The task is to find, among 14 crystals of three elements, a crystal with a maximum zone-centre phonon frequency without LO shift of 555.4 cm⁻¹, within 20.0 cm⁻¹. Candidates are calculated one at a time with MACE-MPA-0 in MACE. Earlier calculations give the following values of volume per atom for the candidates.

```
candidate              volume per atom (Å³)
ScMnO3 (R-3c)                         10.98
InPtSn (Pmmn)                         22.85
Co2AgSn (Pmm2)                        15.05
Al3Ni2Ag3 (P4mm)                      15.00
Mg5HgO6 (P2/m)                        10.51
InCuO2 (P6_3/mmc)                     14.40
Ru2SiC (P2_1)                         12.34
Zn4PbSe5 (I4/mmm)                     21.80
Mg3HgO4 (Cm)                          13.52
ScCrH2 (Pmmm)                         10.47
In3Ag3Sb2 (Pmm2)                      26.57
Sc3InO6 (Cm)                          12.69
Fe3Co2Ni7 (Amm2)                      11.19
PtGeAs (half-Heusler)                 19.02
```

Earlier results for crystals of three elements show that a larger volume per atom mostly comes with a lower maximum zone-centre phonon frequency without LO shift. This trend guides the choice of candidates.

The search starts with ScCrH2, which gives 1355.5 cm⁻¹. The value lies above the target, so InPtSn, whose volume per atom is larger at 22.85 Å³, is calculated next. It gives 154.2 cm⁻¹. A linear estimate based on the last two results points to a volume per atom of about 18.72 Å³, and PtGeAs, the nearest remaining candidate at 19.02 Å³, yields 158.1 cm⁻¹. The value lies below the target, so Sc3InO6, whose volume per atom is smaller at 12.69 Å³, is calculated next. It gives 630.0 cm⁻¹. The linear estimate from the last two results is a volume per atom of about 13.69 Å³. Mg3HgO4, with 13.52 Å³, is the nearest remaining candidate. Its result is 574.1 cm⁻¹. The result agrees with the target of 555.4 cm⁻¹ within the tolerance. The search ends with this crystal.